The aim is to find, among 10 crystals that contain lead, a crystal with an elastic constant C13 of 69 GPa within 2 GPa. Candidates are calculated one after another with MACE-MPA-0 in MACE.

For each candidate, the formation energy is already available from earlier calculations.

```
candidate    structure  formation energy (eV/atom)
Mg3Pb2As2O2     I4/mmm                       −1.00
Ge3Sn2Pb3         P3m1                        0.22
Si3Ge4Pb         P-4m2                        0.12
LiInPb2O6        P-31m                       −1.26
ZrTiSnPbO6         R3m                       −2.50
SrTi2PbO6         I4mm                       −2.88
Ba3Hf2PbO9      P4/mmm                       −2.96
SrPbO3            P3m1                       −1.69
BaSrZrPbO6    P4_2/mmc                       −2.58
Zn3PbS4           P3m1                       −0.66
```

Earlier results indicate that, for crystals that contain lead, the elastic constant C13 is mostly lower where the formation energy is higher. The choice of candidates follows this pattern.

1. Calculating LiInPb2O6 first gives an elastic constant C13 of 65 GPa.
2. This is too low, so a crystal with a lower formation energy is tried next: ZrTiSnPbO6, whose formation energy is −2.50 eV/atom. It gives 54 GPa.
3. For ZrTiSnPbO6, the result moved away from the target. This shows that the formation energy is not the whole story. The search goes on from here. Since the value is too low, we turn to Ba3Hf2PbO9, with a lower formation energy of −2.96 eV/atom. The result is 74 GPa.
4. A linear estimate from the last two results places the target near a formation energy of −2.84 eV/atom. The closest remaining candidate is SrTi2PbO6 (−2.88 eV/atom), which yields 72 GPa.
5. Since the value is too high, we turn to BaSrZrPbO6, with a higher formation energy of −2.58 eV/atom. The result is 69 GPa.

The result is close enough to 69 GPa, so this crystal is the one the search was looking for.